Finding the pressure at which ZrH2 (I4/mmm) reaches a target lattice parameter a

We determine at what pressure the lattice parameter a of ZrH2 (I4/mmm) comes to 3.490 Å within a tolerance of 0.003 Å. The calculations are carried out with PBEsol in VASP. The setup permits computations at 0, 5, 10 and 15 GPa, and no further settings are included in the series.

Starting at 0 GPa, we obtain 3.517 Å.

As the current result is too high and pressure usually shortens the lattice parameters, the search continues on the side this indicates, with 10 GPa. That run gives 3.467 Å.

Fitting a straight line to the last two results suggests a setting of about 5.4 GPa. The run at 5 GPa, which is closest to this estimate, gives 3.491 Å.

The result therefore agrees with the target of 3.490 Å within the tolerance, and no further runs are needed.

The following table gives every run of the procedure in the sequence in which it was performed.

```
pressure (GPa)  a (Å)
0               3.517
10              3.467
5               3.491
```